Which biaxial strain in the (100) plane gives W3MoSi6Ge2 (C2/m) a volume per atom of 13.8 Å³, within 0.1 Å³? Calculations with r2SCAN in VASP 6.6.1 will tell us. The runs available to us cover -3, -2, -1 and 0 %, and nothing in between.

The first run, at -3 %, gives 13.2 Å³. We are too low at this point. The physics helps here: stretching a crystal usually gives it more volume. So we move to -1 %, and that gives 13.6 Å³. A straight line through the last two runs hits the target at about 0.0 %. The nearest available setting is 0 %, and there we get 13.8 Å³. Close enough to 13.8 Å³, and the search ends after three runs.